## Adjusting strain along [100] under uniaxial stress to reach a set volume per atom in NbWMo2S8 (Pmm2)

At which strain along [100] under uniaxial stress would the volume per atom of NbWMo2S8 (Pmm2) come to 17.21 Å³, within 0.02 Å³? This was determined by PBE+D3(BJ) calculations in VASP. The set of settings at which runs could be made was restricted to -3, -2, -1 and 0 %.

At 0 %, the first run gave 17.56 Å³. The current value was too high, and stretching a crystal usually gives it more volume. Accordingly, -1 % was chosen as the next setting. Its run gave 17.44 Å³.

A linear estimate from the last two runs put the target at about -2.9 %, so the next run was made at the nearest available setting, -3 %. It gave 17.20 Å³. This met the tolerance, and no further runs were needed. In total, three runs were made.